I looked for the pressure that brings the band gap of ZrPb3O5 (I4/mcm) to 1.42 eV, within 0.01 eV, using PBEsol in GPAW and trying one setting after another. I should add that I can only run the calculations at 0, 1.5, 3 and 6 GPa and at nothing in between.

At 0 GPa, the first calculation came out at 1.51 eV.
With the first run at the very end of the range and its value too high, there was just one direction left to go. 1.5 GPa came next and gave 1.43 eV.
Since this lies within the tolerance, the search was complete after two runs.